# Target formation energy among crystals that contain tin

We look among 11 crystals that contain tin for a formation energy of -2.68 eV/atom within 0.10 eV/atom, calculating one candidate after another with rSCAN in VASP 6.6.1.

The table lists the volume per atom of every candidate, as known from earlier calculations.

```
candidate          volume per atom (Å³)
TiSnO4 (Pnc2)                      11.1
Ge3Sn (P3m1)                       25.9
SrSnO3 (I4/mcm)                    13.3
Sr2TiSnO6 (Fm-3m)                  12.6
SiGeSn2 (R3m)                      28.2
AuSn4 (Ccce)                       25.4
SnTe2 (Fd-3m)                      33.7
Si4Ge5Sn (I-4)                     22.7
SrSn3Te4 (Pm-3m)                   33.9
MgSnSeC (R3m)                      21.8
SnPbBi2O6 (R-3)                    16.3
```

Among crystals that contain tin, a larger volume per atom has mostly gone with a higher formation energy in earlier results, and the choice follows this.

Ge3Sn comes first and yields 0.07 eV/atom.

Too high. Next is TiSnO4, whose volume per atom is smaller (11.1 Å³). Result: -2.62 eV/atom.

This crystal is therefore the answer, found after two runs.